Below, 11 films with (100) faces are examined one at a time until one has an ionisation energy within 0.100 eV of 6.097 eV. Each ionisation energy is calculated with PBEsol in GPAW. Earlier calculations provide the mean nearest-neighbour distance for all candidates. They are collected here.

| candidate | crystal structure | film | mean nearest-neighbour distance (Å) |
|---|---|---|---|
| MgGeO3(100) | C2/m | 21.3 Å | 1.8738 |
| Sr2ZrTiO6(100) | I4/m | 8.4 Å | 2.0421 |
| Ta2ZnO6(100) | P4_2/mnm | 7.1 Å | 1.8915 |
| SnSiO4(100) | I-4 | 7.9 Å | 1.6899 |
| BaZnAsF(100) | P4/nmm | 6.3 Å | 2.4960 |
| GaIn2SbAs2(100) | Imm2 | 6.5 Å | 2.5564 |
| GaInS2(100) | Pmn2_1 | 3.8 Å | 2.4135 |
| TlS(100) | I4/mcm | 11.5 Å | 2.7239 |
| Cd2Pb3Te5(100) | C2/m | 19.2 Å | 2.9550 |
| Ga3SbAs2(100) | I-4m2 | 4.1 Å | 2.4494 |
| Al5As4P(100) | Imm2 | 8.0 Å | 2.4030 |

In earlier results for films with (100) faces, the ionisation energy was mostly lower when the mean nearest-neighbour distance was larger. The next candidate is chosen with this in mind.

The first candidate is BaZnAsF(100), whose ionisation energy comes out at 3.497 eV.

Since the value falls short of the target, SnSiO4(100) was taken next because of its smaller mean nearest-neighbour distance of 1.6899 Å. The result is 8.414 eV.

A straight line through the last two results puts the target at a mean nearest-neighbour distance of about 2.0698 Å. Of the remaining candidates, Sr2ZrTiO6(100) comes nearest (2.0421 Å), and it gives 6.092 eV.

The search therefore ends with this crystal.